The task is to find the biaxial strain in the (0001) plane at which Ge2BiSb3Te8 (R3m) has a density of 6.61 g/cm³, within 0.01 g/cm³. I use PBE in VASP 6.6.1 for the calculations. Keep in mind that the calculations cover just -1, -0.5, 0, +0.5 and +1 %. Values in between were not computed.

At 0 %, the first result is 6.64 g/cm³. The value so far is too high. Since stretching a crystal usually lowers its density, I know which side to search on, and I try +1 % next. It gives 6.58 g/cm³.

Drawing a straight line through the last two results, I expect the target near +0.50 %. I run the closest available setting, +0.5 %, and get 6.61 g/cm³. That is within the tolerance, which ends the search.